The task is to determine the biaxial strain in the (001) plane that brings the volume per atom of LuAu (CsCl type) to 21.89 Å³, allowing a deviation of 0.03 Å³. Each run is an r2SCAN calculation in VASP. Consider only 0, +1, +2 and +3 %, since runs at any other setting are not possible here.

The run at 0 % returns 21.59 Å³. The value so far is too low. Since stretching a crystal usually gives it more volume, the next setting is +1 %. It gives 21.65 Å³. The value moved toward the target but did not reach it, so we continue to +3 %. The result is 22.17 Å³. A straight line through the last two runs reaches the target at about +1.9 %. The nearest available setting is +2 %, which gives 21.89 Å³. This lies within the tolerance, and the search ends.

The following table lists each run in turn, from first to last.

```
strain (%)	volume per atom (Å³)
0	21.59
1	21.65
3	22.17
2	21.89
```